# Crystals that contain carbon: identification of a crystal with a specified band gap

Target: a band gap of 2.612 eV within 0.200 eV, among 8 crystals that contain carbon. Each candidate was calculated individually with revPBE+D3(BJ) using CP2K. Atomic positions and cell parameters were taken from earlier relaxations with PBE. The following table lists the known mean atomic mass of each candidate.

| candidate | structure | mean atomic mass (u) |
|---|---|---|
| SiGeCO6 | P2 | 23 |
| Si5SnC6 | P3m1 | 28 |
| Al4C3 | R-3m | 21 |
| Si2GeC | R3m | 35 |
| Ge5Sn3C2 | Imm2 | 74 |
| Si4SnC5 | R3m | 29 |
| GeC2O6 | C222 | 21 |
| GeC | wurtzite | 42 |

Earlier results for crystals that contain carbon show that those with a higher mean atomic mass mostly have a smaller band gap. This trend guided the choice of candidates.

Starting with Ge5Sn3C2, the band gap comes out as 0.000 eV. Too low. Moving to a lower mean atomic mass, the next candidate is GeC (42 u), which yields 2.609 eV. This crystal is the one sought, and the search ends after two runs.